At which pressure does the density of Te2C (Pbcn) reach 5.26 g/cm³, within 0.05 g/cm³? r2SCAN+D3(BJ) calculations in the unnamed code answer this. Runs are possible at 0, 0.5, 1 and 2 GPa, and at no other setting.

We begin with 0 GPa. The result is 4.23 g/cm³.

The current result is too low. We use the fact that pressure raises the density and choose 0.5 GPa as the next setting. This run gives 4.50 g/cm³.

The last two runs, joined by a straight line, reach the target near 1.91 GPa. The run at 2 GPa, the nearest setting, returns 5.28 g/cm³.

With this run the target 5.26 g/cm³ is met within the tolerance. The search is complete after three runs.

The following table collects the runs in the sequence in which they are carried out.

```
pressure (GPa)  density (g/cm³)
0                          4.23
0.5                        4.50
2                          5.28
```